### Going through films with (110) faces that contain oxygen to match an ionisation energy

The goal is to find, among 10 films with (110) faces that contain oxygen, one with an ionisation energy of 4.46 eV to within 0.10 eV. We compute the ionisation energy candidate by candidate, using PBE in SIESTA.

Here is the mean nearest-neighbour distance for every candidate, taken from earlier calculations:

```json
[
  {"candidate": "Ti4SeO7(110)", "crystal structure": "–", "film": "13 Å, Se at the surface", "mean nearest-neighbour distance (Å)": 1.9603},
  {"candidate": "Na2HgO2(110)", "crystal structure": "I4/mmm", "film": "9.8 Å", "mean nearest-neighbour distance (Å)": 2.1510},
  {"candidate": "TiO2(110)", "crystal structure": "–", "film": "13 Å, O at the surface", "mean nearest-neighbour distance (Å)": 1.8649},
  {"candidate": "SiO2(110)", "crystal structure": "–", "film": "12 Å, O at the surface", "mean nearest-neighbour distance (Å)": 1.7405},
  {"candidate": "ZrO2(110)", "crystal structure": "I4_1/amd", "film": "4.2 Å", "mean nearest-neighbour distance (Å)": 1.9819},
  {"candidate": "Nb2O5(110)", "crystal structure": "C2/m", "film": "11.0 Å", "mean nearest-neighbour distance (Å)": 1.8555},
  {"candidate": "In2Si2O7(110)", "crystal structure": "C2/m", "film": "15.7 Å", "mean nearest-neighbour distance (Å)": 1.7472},
  {"candidate": "Mg2CdO3(110)", "crystal structure": "I4/mmm", "film": "6.7 Å", "mean nearest-neighbour distance (Å)": 2.1518},
  {"candidate": "HfSiO4(110)", "crystal structure": "F-43m", "film": "8.7 Å", "mean nearest-neighbour distance (Å)": 1.6872},
  {"candidate": "BaWO4(110)", "crystal structure": "I4_1/amd", "film": "8.5 Å", "mean nearest-neighbour distance (Å)": 1.9484}
]
```

Earlier results for films with (110) faces that contain oxygen show that those with a larger mean nearest-neighbour distance mostly have a lower ionisation energy, so we use that to choose. First up is ZrO2(110), at 5.00 eV. That is too high, so a crystal with a larger mean nearest-neighbour distance comes next: Na2HgO2(110), with a mean nearest-neighbour distance of 2.1510 Å. It gives 4.51 eV. So this is the crystal we were looking for.